### BN (R3m): pressure required for a given c-axis phonon-limited electron mobility at 300 K

For BN (R3m), the c-axis phonon-limited electron mobility at 300 K is to be brought to 193 cm²/(V s), within 2 cm²/(V s), by choice of pressure. Each run is a calculation with r2SCAN+rVV10 in VASP 6.6.1. The mobility also draws on other calculations: HSE06 bands from VASP, and GGA electron–phonon couplings from Quantum ESPRESSO. Admissible settings: 0, 1.5, 3 and 4.5 GPa. No intermediate values can be computed.

A first calculation at 1.5 GPa returns 187 cm²/(V s). The value lies below the target. With only one run, the direction is unknown, so 0 GPa is tried next. It yields 165 cm²/(V s).

The step was in the wrong direction. At 3 GPa, on the other side, the value is 193 cm²/(V s). The result lies within the tolerance, and the search stops here, after three runs.